At which biaxial strain in the (0001) plane does the density of Si2GeC (R3m) come to 3.45 g/cm³, to within 0.02 g/cm³? Calculations with PBEsol in SIESTA are used to answer this. Calculations are available only at the following settings: 0, +1.5, +3 and +4.5 %.

The first run, at 0 %, gives 3.66 g/cm³. So far the result is too high. It is known that stretching a crystal usually lowers its density. The search therefore moves to +1.5 %, which yields 3.57 g/cm³.

A straight line through the last two runs reaches the target at about +3.5 %. The nearest available setting is +3 %, which gives 3.48 g/cm³. Since the value approached the target without reaching it, the next setting, +4.5 %, lies further in the same direction. The result is 3.40 g/cm³. Between the neighbouring settings +3 % and +4.5 % the result passes the target of 3.45 g/cm³, but neither setting comes within the tolerance. The setting +3 % gives the closest value, 3.48 g/cm³. Interpolating linearly, the target would be reached at roughly +3.6 %.